## Searching crystals that contain indium for a chosen minimum direct gap

The task is to find which of 14 crystals that contain indium has a minimum direct gap of 1.1 eV, to within 0.1 eV. Calculations with PBEsol in the unnamed plane-wave code give the minimum direct gap of one candidate at a time.

The following table reports the formation energy of each candidate as known from earlier calculations.

| candidate | structure | formation energy (eV/atom) |
|---|---|---|
| Al2GaInSbAs3 | Cm | -0.24 |
| InAg2BS4 | I-4 | -0.37 |
| LaScIn2O6 | P-6m2 | -2.30 |
| Al4InN5 | R-3m | -0.96 |
| ScGa2InN4 | P3m1 | -0.65 |
| In2CdSiO6 | R-3 | -1.77 |
| Y3In2N5 | Immm | -1.02 |
| Al3In5As4P4 | Cm | -0.29 |
| LaLuIn2O6 | R32 | -2.46 |
| AlGaIn3P5 | Cm | -0.31 |
| In2O3 | P-3m1 | -1.49 |
| YGa2In3N6 | P3m1 | -0.19 |
| ScGaIn2N4 | R-3m | -0.42 |
| InBiF4 | Cmmm | -2.04 |

For crystals that contain indium, earlier results link a higher formation energy to a smaller minimum direct gap in most cases, and the search relies on this link.

First in line is LaLuIn2O6, with a calculated minimum direct gap of 2.7 eV. Since the value is too high, the search moves to ScGa2InN4, whose formation energy is higher at -0.65 eV/atom. Its result is 1.1 eV. This matches the target of 1.1 eV, and the search stops after two runs.